The aim is to find, among 10 crystals of three elements, a crystal whose volume per atom is 14.317 Å³ to within 0.900 Å³. Candidates were calculated one after another using PET-OMat-S in UPET.

The table below lists the mean atomic mass of each candidate, which is already known.

| candidate | structure | mean atomic mass (u) |
|---|---|---|
| ReTeS | F-43m | 115 |
| CeZrNi4 | F-43m | 78 |
| TiNi2Cu | Heusler | 57 |
| NbVC2 | R-3m | 42 |
| AgPN2 | I-42d | 42 |
| NbAl10Co | R-3 | 35 |
| In2SbAs | I2_12_12_1 | 107 |
| CaV2O6 | C2/m | 26 |
| CsSrBr3 | P1 | 92 |
| Zr3NbN4 | P4/mmm | 53 |

For crystals of three elements, earlier results indicate that the volume per atom is mostly larger where the mean atomic mass is higher. The choice of candidates follows this tendency.

The value obtained for TiNi2Cu, the starting candidate, is 12.164 Å³.

The value lies below the target. CeZrNi4, whose mean atomic mass is higher at 78 u, is therefore calculated next and gives 14.805 Å³.

The result falls within the tolerance, so this crystal is the one that was looked for, and the search ends after two runs.